Using VASP 6.6.1 with PBEsol, runs at several settings were made to find the thickness of a film with (010) faces at which the ionisation energy of Al2GaInSb2P2 (Cm) is 5.018 eV, within 0.030 eV. Only the settings 4.1, 6.2, 8.3 and 10.4 Å were available for the runs.

At 4.1 Å, the first calculation gives 5.347 eV. Run one used an end setting and came out too high. That leaves settings on one side only. Next is 8.3 Å, which gives 4.741 eV. Since the results at 4.1 Å and 8.3 Å lie on either side of the target, the next step is 6.2 Å, which lies between them and gives 5.025 eV. This value is sufficiently close to the target, and so no further runs were needed.